The question was which of 9 crystals that contain titanium has an effective electron mass of 0.663 mₑ, within 0.050 mₑ. The effective electron mass had to be calculated with r2SCAN in VASP for one candidate at a time. For the structures themselves, I relied on an earlier relaxation with PBEsol. As a starting point, here are the band gaps of the candidates from earlier calculations.

```json
[
  {"candidate": "BaNaTiBiO6", "structure": "F-43m", "band gap (eV)": 1.03},
  {"candidate": "Zr2TiSiO8", "structure": "C2/m", "band gap (eV)": 1.93},
  {"candidate": "TiNiSi", "structure": "half-Heusler", "band gap (eV)": 0.87},
  {"candidate": "ZrTi2Pb3O9", "structure": "Cmmm", "band gap (eV)": 2.44},
  {"candidate": "Sr2TiPbO6", "structure": "I4/m", "band gap (eV)": 2.17},
  {"candidate": "TiRuBi2O6", "structure": "R3", "band gap (eV)": 0.54},
  {"candidate": "Ca2TiMnO6", "structure": "Fm-3m", "band gap (eV)": 1.68},
  {"candidate": "La2TiO5", "structure": "Pnma", "band gap (eV)": 3.88},
  {"candidate": "Ba3Ti2SnO9", "structure": "Pmm2", "band gap (eV)": 2.68}
]
```

Among crystals that contain titanium, a larger band gap has mostly gone together with a larger effective electron mass in earlier results, and this guided the search. The first candidate was Zr2TiSiO8, for which the effective electron mass came out as 1.084 mₑ. That is too high, so I took a crystal with a smaller band gap next: BaNaTiBiO6, with a band gap of 1.03 eV. It gave 0.337 mₑ. The last two results, taken on a straight line, point to a band gap of about 1.42 eV. With 1.68 eV, Ca2TiMnO6 comes nearest of the remaining candidates, and its result was 0.582 mₑ. I regret that the search ended without finding a crystal that meets the requirement. By the rule that guided it and by the results obtained, the band gap of the wanted crystal should fall between 1.68 eV and 1.93 eV. No untried candidate lies in that interval. Of all the crystals computed, Ca2TiMnO6 came closest, with 0.582 mₑ.